Target: maximum zone-centre phonon frequency without LO shift equal to 300.4 cm⁻¹ within 1.0 cm⁻¹, among 11 crystals of space group Imm2 that contain sulfur. Method PBE, code VASP 6.6.1, one candidate per run.

The table lists the candidates and their mean atomic mass, which is known in advance.

```
candidate,mean atomic mass (u)
CaZn2TeS2,60.43
Nb2CS,57.47
Zn2CdHg2S5,80.47
ZnCd2S3,64.40
Ga2SeS2,56.51
Zn2CdTeS2,72.48
Zn3Se2S,64.36
Zn5TeSeS3,62.97
Mg3Se2S,43.82
MgCd2Se2S,73.19
Zn4CdTe4S,91.64
```

For crystals of space group Imm2 that contain sulfur, previous results show a trend: higher mean atomic mass, mostly lower maximum zone-centre phonon frequency without LO shift. The choice of candidates follows it. I started with Zn4CdTe4S. Result: 283.1 cm⁻¹. That is below target. Next is Zn2CdHg2S5, with a lower mean atomic mass of 80.47 u. Result: 301.0 cm⁻¹. This crystal meets the target within the tolerance. Total: two runs.